At which strain along [010] under uniaxial stress does the transverse strain of Ta2O5 (Cmmm) reach 0.58 %, within 0.06 %? We answer this with PET-OMAD-S calculations in UPET. Runs can be performed at -2, -1, +1 and +2 %, but not at any intermediate setting.

Starting at +1 %, we obtain -0.29 %. So far the value is too low. We know that a crystal that is stretched in one direction usually shrinks across it, so the search continues with -1 % and obtains 0.30 %. The last two runs suggest, on a straight line, a setting of about -1.9 %. We use -2 % and get 0.60 %. This is within the tolerance, so the search ends here after three runs.